## A target mean nearest-neighbour distance sought within crystals that contain iridium

This entry records the search for a crystal, among 14 crystals that contain iridium, with a mean nearest-neighbour distance of 2.746 Å, within 0.030 Å. The mean nearest-neighbour distance is calculated with PET-OMat-S in UPET, one candidate at a time. For all candidates, the mean atomic mass is available in advance, as shown below.

```
candidate	mean atomic mass (u)
Al4Pt3Ir (Pm)	110.7
Ti2CuIr (P4/mmm)	87.9
Hf3IrSi4 (Pm)	105.0
PdIr (P-3m1)	149.3
IrRuSiGe (P2_1)	98.5
IrMo3O8 (R-3)	50.7
AlAuIr3B7 (Pm)	73.0
Co2IrSi6 (Immm)	53.2
YScIr4 (F-43m)	150.5
Pd4Ir4Si7Ge (Pm)	91.5
Al2CoIr (I4/mmm)	76.3
Ir7Sb (Fm-3m)	183.4
Co6Ir (R-3)	78.0
PtIrSi2 (P2_1/m)	110.9
```

Previous results for crystals that contain iridium suggest that the mean nearest-neighbour distance is mostly larger when the mean atomic mass is higher, and the candidates are chosen accordingly.

Calculated first, Hf3IrSi4 gives a mean nearest-neighbour distance of 2.541 Å.

With the value too low, YScIr4 is chosen next for its higher mean atomic mass of 150.5 u. The calculation returns 2.799 Å.

A linear estimate from the two most recent results places the target near a mean atomic mass of 141.2 u. The closest remaining candidate is PdIr (149.3 u), which yields 2.732 Å.

The result is within the tolerance, and the search ends with this crystal.